Screening films with (110) faces by electron affinity

To find which of 12 films with (110) faces comes within 0.09 eV of an electron affinity of 4.11 eV, I ran r2SCAN+rVV10 in VASP 6.6.1 for one candidate at a time. Before these calculations, the structures were relaxed with r2SCAN, a different method.

For each candidate, the band gap is known from previous calculations:

```
candidate	crystal structure	film	band gap (eV)
Mg2SeS(110)	P4/mmm	13.3 Å	2.9
TaC(110)	zinc blende	6.8 Å	0.3
ZnS(110)	zinc blende	7.6 Å	3.0
SiGe(110)	zinc blende	7.9 Å, H-capped	1.5
CdSe(110)	zinc blende	10.8 Å	1.6
BN(110)	zinc blende	11.5 Å	3.1
ZrSiO4(110)	I4_1/amd	9.4 Å	4.7
HgS(110)	zinc blende	12.5 Å	0.7
Rb2ICl(110)	P4/mmm	14.6 Å	4.1
Ga3AsN2(110)	Cmc2_1	10.3 Å	1.5
HgSe(110)	zinc blende	13.0 Å	0.5
GaInS3(110)	C2/m	11.0 Å	0.5
```

Among films with (110) faces, a larger band gap has mostly gone with a smaller electron affinity in earlier results. That guided the choice here.

The search begins with Rb2ICl(110), whose electron affinity is 1.25 eV. Since the value is too low, the next choice is TaC(110), whose band gap is smaller at 0.3 eV. The result is 4.11 eV. So this crystal is the one that was wanted, and no further candidates need to be checked.